Selecting among crystals of space group P3m1 by density of states near the Fermi level

Calculations with PBEsol in GPAW 26.7.0 are used to find, among 9 crystals of space group P3m1, one whose density of states near the Fermi level is 0.69 states/eV per atom within 0.02 states/eV per atom. Candidates are taken one at a time.

Earlier calculations provide the volume per atom of every candidate, as listed in the following table.

```
candidate  volume per atom (Å³)
CuAgPdSb                  17.15
In2BAs3                   23.12
InBAs2                    20.16
ZrTiVN3                    9.85
NbWSi3C5                  11.49
In3CuAu2                  20.32
VMnCS                     10.50
VGaGe2                    19.01
Al2GaNi2                  13.52
```

The choice is guided by earlier results for crystals of space group P3m1: within that group, those with a larger volume per atom mostly show a lower density of states near the Fermi level. The search starts with In3CuAu2, which gives 0.37 states/eV per atom. Too low, so the search moves to a smaller volume per atom. Al2GaNi2, at 13.52 Å³, yields 0.27 states/eV per atom. With Al2GaNi2 the result moves the wrong way, so the volume per atom is only a rough guide. The search continues from here. Since the result falls short of the target, VMnCS is chosen next for its smaller volume per atom of 10.50 Å³. Its value is 0.69 states/eV per atom. The crystal sought has therefore been found, after three runs.